Calculations with PBE in SIESTA are used to find the strain along [0001] under uniaxial stress for which CdAg3 (P6_3/mmc) attains a density of 9.845 g/cm³, to within 0.007 g/cm³. The settings considered here are restricted to -1.5, -0.75, 0, +0.75 and +1.5 %.

A first calculation at 0 % gives 9.925 g/cm³. It is known that stretching a crystal usually lowers its density. With the current value too high, the calculation was therefore repeated at +1.5 %, which yielded 9.849 g/cm³. This lies within the tolerance, and the search was concluded after two runs.